**Matching a wanted minimum direct gap within a set of crystals of space group R32**

To find a crystal with a minimum direct gap of 3.8 eV, within 0.1 eV, among 12 crystals of space group R32, we calculate the minimum direct gap of the candidates one by one, with PBE in SIESTA.

Earlier calculations give the formation energy of each candidate, as listed below.

```
candidate  formation energy (eV/atom)
LaYGa2O6                      -2.6904
MgHfO3                        -3.2602
InPO3                         -0.9886
LiTa2CuO6                     -2.3887
LaSc2BO6                      -3.0328
Ta2CuAgO6                     -2.0180
ScAlO3                        -3.3227
LaGa2BO6                      -2.0124
YScAl2O6                      -3.2851
CdSiO3                        -1.7444
SrSnBi2O6                     -1.4541
CaHfAl2O6                     -3.1949
```

In earlier results for crystals of space group R32, the formation energy and the minimum direct gap mostly move in opposite directions: a higher formation energy tends to come with a smaller minimum direct gap. This informs which candidate we take.

1. The search begins with MgHfO3, whose minimum direct gap turns out to be 4.6 eV.
2. The result exceeds the target. Next comes LaYGa2O6, with a higher formation energy of -2.6904 eV/atom, and it gives 3.4 eV.
3. A straight line through the last two results puts the target at a formation energy of about -2.8803 eV/atom. Of the remaining candidates, LaSc2BO6 comes nearest (-3.0328 eV/atom), and it gives 3.5 eV.
4. Since the value is too low, we pick a candidate with a lower formation energy. That is CaHfAl2O6, at -3.1949 eV/atom, which yields 3.8 eV.

So this is the crystal in question, and no further candidates need to be checked.